This memo tracks a search: for CuBiH4 (Cmmm), what pressure brings the density to 7.100 g/cm³ within 0.030 g/cm³? Each run uses PBE+D3(BJ) in the unnamed plane-wave code. The choice is restricted to the settings we can actually run, which are 0, 1, 2, 3 and 4 GPa.

First up is 0 GPa, giving 6.958 g/cm³. So far the result is too low. We know that pressure raises the density, so that points to 2 GPa as the next setting. It gives 7.219 g/cm³. The straight line through the two most recent runs hits the target around 1.1 GPa. At 1 GPa, the nearest available setting, we get 7.095 g/cm³. Good enough: it is inside the tolerance band around 7.100 g/cm³, so no further runs are needed.

The table below lists every run from this memo in the order it was carried out.

| pressure (GPa) | density (g/cm³) |
|---|---|
| 0 | 6.958 |
| 2 | 7.219 |
| 1 | 7.095 |